# Which strain along [11-20] under uniaxial stress gives the wanted band gap for LiGaO2 (R-3m)

At which strain along [11-20] under uniaxial stress does the band gap of LiGaO2 (R-3m) equal 3.87 eV, within 0.01 eV? Calculations with WC in FLEUR MaX-R8.1 settle it. All structures had first been relaxed with PBEsol. The search is limited to -1.2, 0, +1.2 and +2.4 %. Runs cannot be made at any other setting.

At 0 %, the first calculation gives 3.97 eV. That is too high. The direction is not yet known. A second run goes at +2.4 %. It gives 3.78 eV. A straight line through the last two runs reaches the target at about +1.3 %. The nearest available setting is +1.2 %. It gives 3.87 eV. This lies within the tolerance. The search took three runs.

All runs are collected below. The order is the order of calculation.

| strain (%) | band gap (eV) |
|---|---|
| 0 | 3.97 |
| 2.4 | 3.78 |
| 1.2 | 3.87 |